Calculations with PBEsol in the unnamed code were used to determine the share of Zn replaced by Cd at which ZnO (wurtzite) attains a bulk modulus of 108.97 GPa, within 2.00 GPa. Only the settings 0, 33.3, 50, 83.3 and 100 % are accessible in the present set of runs.

At 33.3 %, the initial calculation yields 130.84 GPa. This is too high. Since one run does not show which direction to take, a second run was made at 50 %, giving 123.14 GPa. A straight line through the last two runs reaches the target at about 81 %. The nearest available setting, 83.3 %, gives 110.22 GPa. This lies within the tolerance, and the search for 108.97 GPa ended after three runs.

For completeness, the table below gives every run described above in chronological order.

| share replaced (%) | bulk modulus (GPa) |
|---|---|
| 33.3 | 130.84 |
| 50 | 123.14 |
| 83.3 | 110.22 |